# Finding the strain along [111] under uniaxial stress that gives Sc3SnB (Pm-3m) its target density

This search fixes the strain along [111] under uniaxial stress for which Sc3SnB (Pm-3m) reaches a density of 4.689 g/cm³, give or take 0.005 g/cm³. Calculations: LDA, CP2K. The setup allows runs at -2, -1, 0, +1 and +2 % and at no other settings.

We start at 0 % and get 4.661 g/cm³. The value so far is too low. Since stretching a crystal usually lowers its density, the next run moves to -1 %, which gives 4.687 g/cm³. That lies close enough to 4.689 g/cm³, and the search ends after two runs.